**Biaxial strain in the (0001) plane as a handle on the in-plane stress of CoRh (P3m1)**

Here's the question: at which biaxial strain in the (0001) plane does the in-plane stress of CoRh (P3m1) reach -7.59 GPa, to within 1.00 GPa? We answer it with PBEsol calculations in GPAW. Before guessing, remember that the setting can only be -2.4, -1.2, +1.2 and +2.4 %, because those are the runs we are able to do.

Our first run is at +2.4 %, and it returns 11.15 GPa. We are too high at this point. The physics helps here: more stretching needs more tensile stress. So we move to +1.2 %, and that gives 6.06 GPa. From a linear estimate based on the last two runs, the target should be near -2.0 %, so the next run is at -2.4 %, the nearest available, giving -15.44 GPa. Put a straight line through the last two results and it crosses the target around -1.1 %. The closest setting on offer is -1.2 %, which gives -7.09 GPa. Close enough to -7.59 GPa, and the search ends after four runs.